The workflow calculates the formation energy of 13 crystals that contain tantalum, one at a time. It stops when a result lies within 0.05 eV/atom of -1.51 eV/atom. The calculations use rVV10 in the unnamed code.

The mean atomic mass of every candidate is already known and is listed below.

```
candidate,structure,mean atomic mass (u)
TiTaMo2Te8,Pmm2,120.13
TaFeSe2S2,P-6m2,76.48
TaSnTeSe3,P3m1,110.70
Zr2TaS6,C2/m,61.75
Ta2Mo2Te7Se,Pm,127.16
TaS2,P6_3/mmc,81.69
TaBr3O,C2/m,87.33
Ta3WTe4Se4,P3m1,129.41
TaGeSnC,R3m,96.08
TaCoTe2Se2,P-6m2,108.84
TaWMoS6,Cm,72.57
Ta5Te2,I4/mmm,165.71
TaTeS,R3m,113.54
```

For crystals that contain tantalum, earlier results show a trend. Where the mean atomic mass is higher, the formation energy is mostly higher. The choice of candidates follows this trend.

The first calculation is for TaSnTeSe3. The formation energy is -0.33 eV/atom. The target is lower than this result. The next choice is Zr2TaS6, whose mean atomic mass is lower, at 61.75 u. It gives -1.49 eV/atom. Its result matches the target of -1.51 eV/atom within the tolerance. This crystal is the one sought.